**Screening crystals that contain tellurium for a prescribed density**

The aim is to find, among 17 crystals that contain tellurium, a crystal whose density equals 5.64 g/cm³ to within 0.09 g/cm³. Candidates are evaluated successively by SevenNet-0 calculations with SevenNet 0.13.0. The mean atomic mass of each candidate, already known, is listed below.

```
candidate     structure  mean atomic mass (u)
ZnHg2PbTe4         Pmm2                 148.0
CaTe2              Pa-3                  98.4
GdScTe2            R-3m                 114.4
MgZnHg2Te4         Pmm2                 125.2
Zn2TeS             P3m1                  72.6
Zn5Te2Se3          Imm2                  81.9
Sc2Ge3Te3Se3       C2/m                  84.3
Cu3TeS3Cl           R3m                  56.2
Ag2HgSnTe4         Amm2                 130.7
In2TeS           Pmn2_1                  97.3
Sn2Pb6Te5Se3       Amm2                 147.2
TeO2           P4_12_12                  53.2
CaMg3Te8            R-3                  94.5
MgCoTe4          P2_1/c                  98.9
Ba3Zr2Te7        I4/mmm                 124.0
Zn4Te2SeS            Pm                  78.5
Cd2SnTe2Se         Imm2                 113.0
```

As earlier results for crystals that contain tellurium show, candidates whose mean atomic mass is higher usually have a density that is higher as well. The search is steered by this trend. For the first candidate, Zn4Te2SeS, the calculation yields 5.08 g/cm³. The value lies below the target. The next candidate, In2TeS, has a higher mean atomic mass of 97.3 u and gives 5.63 g/cm³. Its result meets the target of 5.64 g/cm³, so this is the crystal that was looked for.